Calculations with optPBE-vdW in VASP 6.6.1, made for one candidate at a time, are used to identify which of 11 crystals that contain gallium has a mean nearest-neighbour distance of 2.4174 Å, within 0.0200 Å.

Listed below is the mean atomic mass of each candidate, known before the search.

```json
[
  {"candidate": "Ga3InTe2S4 (Cm)", "mean atomic mass (u)": 70.7},
  {"candidate": "LaGaAu2O4 (C2/m)", "mean atomic mass (u)": 83.3},
  {"candidate": "Zn2GaPN4 (I-4)", "mean atomic mass (u)": 35.9},
  {"candidate": "GaInTeS2 (Cc)", "mean atomic mass (u)": 75.3},
  {"candidate": "Zn4AlGaAg2Se8 (Amm2)", "mean atomic mass (u)": 75.4},
  {"candidate": "Ga2TeS2 (I4_1md)", "mean atomic mass (u)": 66.2},
  {"candidate": "MnGa2 (P4/mmm)", "mean atomic mass (u)": 64.8},
  {"candidate": "Ga3SbAsP (Cm)", "mean atomic mass (u)": 72.8},
  {"candidate": "GaIn3Te2S4 (Cm)", "mean atomic mass (u)": 79.8},
  {"candidate": "InGaZnO4 (R3m)", "mean atomic mass (u)": 44.8},
  {"candidate": "Ga3AgAs2Te2 (P-4m2)", "mean atomic mass (u)": 90.3}
]
```

Earlier results for crystals that contain gallium show that those with a higher mean atomic mass mostly have a larger mean nearest-neighbour distance, and this guides the choice.

Calculation begins with Zn4AlGaAg2Se8, which gives 2.4858 Å.

Because the last result is too high, Ga3InTe2S4 is chosen next for its lower mean atomic mass, 70.7 u. It yields 2.4091 Å.

That crystal meets the target of 2.4174 Å, and the search stops here.